# Selecting from crystals that contain lithium by Young's modulus

The Young's modulus should be 64.3 GPa, within 4.0 GPa. Candidates: 12 crystals that contain lithium, calculated in turn with PET-OMat-S in UPET. Known mean nearest-neighbour distances of the candidates, from earlier calculations:

| candidate | structure | mean nearest-neighbour distance (Å) |
|---|---|---|
| Li5AlAgSn | R3m | 2.7565 |
| LiLaSb2O7 | I-4m2 | 2.0575 |
| LiTi4CuS8 | F-43m | 2.3355 |
| Li2ScTiRh4 | R-3m | 2.5846 |
| Li2Cd2Pd7Pt5 | I-42m | 2.7419 |
| Li2InPb | Heusler | 3.0107 |
| Li4CuAgAs2 | R3m | 2.6084 |
| LiCdCu6 | P4/mmm | 2.5705 |
| LiAlSn2P4 | I-4 | 2.4394 |
| LiInTe2 | P-4m2 | 2.7823 |
| Li2MnCo3O8 | R3m | 1.8960 |
| Li3PdRu3O8 | R-3m | 2.0824 |

Earlier results for crystals that contain lithium show that those with a larger mean nearest-neighbour distance mostly have a lower Young's modulus. This guides the choice of the next candidate.

Starting with Li2MnCo3O8: 147.6 GPa. Too high, so a crystal with a larger mean nearest-neighbour distance is next: Li2ScTiRh4 (mean nearest-neighbour distance 2.5846 Å). It gives 138.6 GPa. Too high. Li2InPb, whose mean nearest-neighbour distance is 3.0107 Å, is larger in mean nearest-neighbour distance and gives 37.9 GPa. Drawing a straight line through the last two results gives about 2.8990 Å for the mean nearest-neighbour distance. Of those left, LiInTe2 (2.7823 Å) is nearest: 24.6 GPa. The rule of thumb fails for LiInTe2: its result moved away from the target. So mean nearest-neighbour distance is not the only factor. The search goes on. To bring the value up, Li4CuAgAs2 is chosen for its smaller mean nearest-neighbour distance (2.6084 Å). Result: 66.5 GPa. The search ends with Li4CuAgAs2 at 66.5 GPa. Target 64.3 GPa, five runs in total.